# Crystals that contain gallium and their longitudinal speeds of sound: finding the one we needed

We had 10 crystals that contain gallium and wanted one with a longitudinal speed of sound of 5.5 km/s, give or take 0.1 km/s. Each candidate took its own MACE-MPA-0 calculation in MACE 0.3.16, one after the other.

Here is the volume per atom for each candidate, as known from earlier calculations.

| candidate | structure | volume per atom (Å³) |
|---|---|---|
| AlGaIn2O6 | Pm | 11.6 |
| AlGa2InSb4 | Cm | 31.3 |
| YScGa2O6 | P2_1/c | 12.2 |
| AlGa5Sb3As3 | P3m1 | 26.6 |
| GaBiO3 | C2/m | 15.0 |
| AlGa2BSb4 | Cm | 26.8 |
| GaInCu2O4 | C2/m | 12.9 |
| GaB3Sb4 | P-43m | 20.8 |
| Al2GaInS6 | R3 | 19.2 |
| AlGaS3 | Cm | 19.6 |

Earlier work on crystals that contain gallium had shown that a larger volume per atom mostly meant a lower longitudinal speed of sound, so we chose accordingly.

First up was AlGa2InSb4. Its longitudinal speed of sound was 3.9 km/s. It was too low, so we went for a crystal with a smaller volume per atom. That was GaB3Sb4, at 20.8 Å³, and it came out at 4.9 km/s. Going by a straight line through the two latest results, we wanted a volume per atom near 14.5 Å³. That pointed to GaBiO3, with 15.0 Å³, which gave 4.4 km/s. For GaBiO3 the value went the wrong way, which showed that volume per atom did not tell the whole story. The search continued. To bring the value up, the next pick had a smaller volume per atom. It was AlGaIn2O6, whose volume per atom was 11.6 Å³, and the result was 6.6 km/s. A straight line through the last two results put the target at a volume per atom of about 13.3 Å³. Of the crystals left, GaInCu2O4 came nearest, with 12.9 Å³, and it gave 5.5 km/s. That matched 5.5 km/s, which made this the crystal we had been after.